# The biaxial strain in the plane normal to [001] at which Li2PdO3 (C2/m) reaches a target shortest interatomic distance

The shortest interatomic distance of Li2PdO3 (C2/m) is to be brought to 2.034 Å, within 0.001 Å, by adjusting the biaxial strain in the plane normal to [001]. Each setting is calculated with r2SCAN using the unnamed code. Calculations are available only at the following settings: 0, +0.89, +1.62 and +4.75 %.

At +1.62 %, the first run yields 2.015 Å. Because stretching a crystal usually moves its atoms apart, a value that is too low points the search towards +4.75 %, where the result is 2.034 Å. That is close enough to 2.034 Å, and no further runs are made. In total two runs were needed.